### Finding the volume per atom that gives Se (Pm-3m) a target pressure

The study seeks the volume per atom at which Se (Pm-3m) has a pressure of 3.6 GPa, within 0.8 GPa. We run revPBE in the unnamed code to find it. Runs are available at 20.337, 21.261, 22.186, 24.034 and 24.959 Å³ and at no other setting.

We start at 20.337 Å³ and obtain 11.5 GPa. With the value too high, the study turns to the side that the physics favours, because a smaller volume means a higher pressure. It runs 22.186 Å³ and obtains 3.1 GPa. The result lies within the tolerance, which ends the search after two runs.